Screening crystals that contain chlorine for a chosen effective electron mass

Goal: among 16 crystals that contain chlorine, find one whose effective electron mass is 0.77 mₑ within 0.02 mₑ. Calculations use LDA in CP2K, one crystal at a time. Geometries were taken from an earlier relaxation with r2SCAN.

For each candidate, the band gap is known from earlier calculations:

```
candidate,structure,band gap (eV)
K4Na4I3ClO2,Amm2,1.20
K2SnCl6,P4/mnc,2.43
Cs4GeSnICl11,Cm,1.50
Tl2AgBiCl6,Fm-3m,1.38
Mg2PCl,P-6m2,0.74
CsK2NaCl4,Amm2,3.43
CsKCl2,Cmcm,4.18
Cs2AgBiCl6,Fm-3m,1.44
K4Na4ICl3O2,Amm2,1.05
Rb2AgBiCl6,Fm-3m,1.41
Cs4GeSnCl12,R-3m,2.18
K2GeSnCl6,Pm,3.01
Cs4GeSnI7Cl5,P1,0.39
CsCuCl2,Cmcm,1.80
K2SnCl6,Fm-3m,2.13
LaScBr4Cl2,Pm,2.22
```

Earlier results show a trend for crystals that contain chlorine. A larger band gap usually comes with a larger effective electron mass. We choose candidates with this in mind. We start with LaScBr4Cl2, which gives 1.77 mₑ. Since the result is too high, the next candidate has a smaller band gap: Mg2PCl, at 0.74 eV, giving 0.26 mₑ. A line through the last two points suggests a band gap of roughly 1.24 eV. Among those left, K4Na4I3ClO2 is closest at 1.20 eV and gives 0.32 mₑ. This is too low, so we pick a crystal with a larger band gap: Cs4GeSnCl12, at 2.18 eV. It gives 0.60 mₑ. Summary: no hit. Expected band gap: between 2.18 eV and 2.22 eV, based on the results and the search rule. Untried candidates in that range: none. Closest result: Cs4GeSnCl12, with 0.60 mₑ.